For Si4SnC5 (P3m1) I look for the biaxial strain in the (0001) plane that brings the minimum direct gap to 2.037 eV within 0.020 eV. The runs are PBE calculations done in VASP. I can only run calculations at the following settings: -3.6, -2.4, -1.2 and 0 %.

The run at -1.2 % comes first and gives 2.137 eV. That is too high, and one run does not show which way to go, so I make a second run at 0 %. It gives 2.206 eV.

On a straight line through the last two runs the target lies at about -2.9 %, so I go to -2.4 %, the nearest setting on offer. It gives 2.044 eV. The result falls inside the tolerance, and I stop the search at this point.